Task: among 12 crystals that contain molybdenum, identify one whose formation energy is −1.895 eV/atom to within 0.030 eV/atom. The formation energy is obtained with PBE+D3(BJ) calculations in VASP, one crystal at a time.

Earlier calculations give the mean nearest-neighbour distance of each candidate, listed below.

| candidate | mean nearest-neighbour distance (Å) |
|---|---|
| NbMo3SeS7 (P3m1) | 2.426 |
| PtMo3S8 (P-6m2) | 2.410 |
| VW2MoS8 (P3m1) | 2.388 |
| NbW2MoSe8 (P-6m2) | 2.548 |
| W3MoTe4S4 (P3m1) | 2.521 |
| TiReMo2S8 (Imm2) | 2.388 |
| LiMo3Te6 (P-3m1) | 2.744 |
| WMo3Te2Se6 (Pm) | 2.562 |
| W3MoSe5S3 (P3m1) | 2.472 |
| ReW2MoSeS7 (Pm) | 2.407 |
| WMo3Te5Se3 (Pm) | 2.651 |
| WMoO4 (Cm) | 2.035 |

Among crystals that contain molybdenum, a larger mean nearest-neighbour distance has mostly gone with a higher formation energy in earlier results, and we use this to choose.

The calculation for LiMo3Te6, taken first, gives −0.156 eV/atom.

Too high. We therefore take WMoO4, whose mean nearest-neighbour distance is smaller (2.035 Å), and obtain −1.908 eV/atom.

This is the crystal we were looking for, so the search ends here.